Calculations with PBEsol in GPAW 26.7.0, carried out for one candidate at a time, are used to find which of 13 films with (11-20) faces has an ionisation energy of 4.67 eV within 0.06 eV.

Values of band gap for the candidates, obtained in earlier calculations, are collected in the table below.

| candidate | crystal structure | film | band gap (eV) |
|---|---|---|---|
| SiGe2Pb(11-20) | P3m1 | 4.2 Å | 0.4 |
| LuYO3(11-20) | P6_3/mmc | 3.6 Å | 3.1 |
| GaInBi2(11-20) | P3m1 | 4.6 Å | 1.1 |
| MgZn2HgS4(11-20) | P3m1 | 9.8 Å | 1.8 |
| AlH3(11-20) | R-3c | 4.4 Å | 2.9 |
| Al2InP3(11-20) | P3m1 | 7.9 Å | 1.3 |
| SiGe(11-20) | wurtzite | 5.9 Å, H-capped | 2.1 |
| SiC(11-20) | wurtzite | 10.8 Å, H-capped | 2.6 |
| MgPbSeC(11-20) | R3m | 3.9 Å | 0.6 |
| HfSiC2(11-20) | P3m1 | 8.3 Å | 0.9 |
| Al5Sb3As2(11-20) | – | 11 Å, As at the surface | 1.2 |
| AlGaBSb3(11-20) | P3m1 | 4.1 Å | 1.2 |
| Lu2BiP(11-20) | R-3m | 4.0 Å | 0.7 |

For films with (11-20) faces, previous results show a higher ionisation energy in most cases where the band gap is larger. This relation directs the search.

1. Calculated first, HfSiC2(11-20) has an ionisation energy of 4.02 eV.
2. The value lies below the target. The search therefore moves to SiGe(11-20), with a larger band gap of 2.1 eV, and obtains 5.07 eV.
3. A straight line through the last two results places the target at a band gap of about 1.6 eV. Of the remaining candidates, MgZn2HgS4(11-20) comes closest (1.8 eV) and gives 5.96 eV.
4. The result for MgZn2HgS4(11-20) moved away from the target, contrary to the rule of thumb, so the band gap does not determine the outcome alone. The search continues. A result above the target calls for a crystal with a smaller band gap. The next candidate, GaInBi2(11-20) (1.1 eV), gives 4.65 eV.

With its result inside the tolerance, this crystal is the one sought, and no further candidates are examined.